## Matching a target basal-plane Drude plasma energy within crystals of space group I4/mmm that contain rhodium

Using PBEsol in the unnamed code, I calculate the basal-plane Drude plasma energy of 8 crystals of space group I4/mmm that contain rhodium one at a time until one reaches 6.308 eV within 0.100 eV.

For each candidate, the Fermi velocity from earlier calculations is:

| candidate | mean Fermi velocity (×10⁵ m/s) |
|---|---|
| CuRh2 | 3.25 |
| NiAgRh2 | 2.95 |
| Pt2Rh | 3.71 |
| PtRh3 | 4.11 |
| Ta2CuRh | 4.55 |
| Cu2PtRh | 2.54 |
| PtRhRu2 | 4.95 |
| PtRhIr2 | 4.51 |

Among crystals of space group I4/mmm that contain rhodium, a higher Fermi velocity has mostly gone with a higher basal-plane Drude plasma energy in earlier results, and this guides my choice.

First I calculate PtRhRu2 and get 8.853 eV. That is too high, so I take a crystal with a lower Fermi velocity next: CuRh2, whose Fermi velocity is 3.25 ×10⁵ m/s. It gives 6.308 eV. This crystal meets the target, and I end the search.